The volume per atom of Zr2HfN3 (P-6m2) as a function of biaxial strain in the (0001) plane

We searched for the biaxial strain in the (0001) plane that brought the volume per atom of Zr2HfN3 (P-6m2) to 11.69 Å³, to within 0.01 Å³, using PET-OMAD-S calculations in UPET. Only a fixed set of settings was available for the simulations: -0.5, 0, +0.5 and +1 %.

Starting at 0 %, the calculation returned 11.60 Å³.

The value so far was too low. Since stretching a crystal usually gives it more volume, the next run used +0.5 %, which gave 11.69 Å³.

This matched 11.69 Å³ closely enough, and the search was complete.